The goal is a density of 6.49 g/cm³ for Ga2InBN4 (Cm), within 0.03 g/cm³. We change the pressure and calculate the density with PBEsol, using VASP. Pick the setting from this list: 0, 5, 10 and 20 GPa. Other values cannot be run.

We start at 0 GPa. The result is 6.16 g/cm³. So far the result is too low. We use a known fact here: pressure raises the density. This points to 5 GPa, which gives 6.32 g/cm³. A straight line through the last two points crosses the target near 10.3 GPa. The closest setting we can run is 10 GPa. It gives 6.48 g/cm³. This lies within the tolerance. The search took three runs.